We are looking for a crystal among 9 films that contain magnesium whose surface energy is 0.613 J/m² to within 0.090 J/m². The surface energy is calculated for one candidate after another, using r2SCAN in VASP.

We begin with what earlier calculations tell us: the mean nearest-neighbour distance of every candidate, shown in the table below.

| candidate | crystal structure | film | mean nearest-neighbour distance (Å) |
|---|---|---|---|
| MgCdS2(11-20) | P3m1 | 4.1 Å | 2.3928 |
| MgTe(110) | rock salt | 4.2 Å | 2.7189 |
| MgZn2CdO4(010) | Amm2 | 3.9 Å | 1.9416 |
| MgAl2Cu(001) | Cmcm | 14.1 Å | 2.5262 |
| MgAlB4(100) | Immm | 4.6 Å | 1.9078 |
| Mg2Sn(111) | antifluorite | 15.7 Å | 2.8881 |
| MgSiN2(010) | Pna2_1 | 16.2 Å | 1.7999 |
| MgS(11-20) | wurtzite | 14.1 Å | 2.4091 |
| MgF2(001) | Pa-3 | 4.9 Å | 1.9127 |

For films that contain magnesium, earlier results show that the mean nearest-neighbour distance and the surface energy mostly move in opposite directions, so that a larger mean nearest-neighbour distance goes with a lower surface energy. We used this trend to pick the next candidate.

We begin the search with MgSiN2(010) and obtain a surface energy of 2.186 J/m². Since we are above the target, we look for a larger mean nearest-neighbour distance. For MgS(11-20) it is 2.4091 Å, and the result is 0.650 J/m². The calculation for MgS(11-20) gives 0.650 J/m², which meets the target. We needed two runs in all.